We want to know at which strain along [001] under uniaxial stress the transverse strain of Ta2Nb4CN2 (C2) comes to 0.27 %, allowing 0.03 % either way. r2SCAN calculations in VASP will tell us. The settings you can choose from are -1, -0.5, +0.5 and +1 %, and nothing in between can be run.

The calculation at -0.5 % comes out at 0.14 %. At this point the result is too low, and a crystal that is stretched in one direction usually shrinks across it. The search therefore continues with -1 %, which yields 0.28 %.

We are within the tolerance now, so the search stops here after two runs. By interpolation, the setting for exactly 0.27 % is about -0.964 %.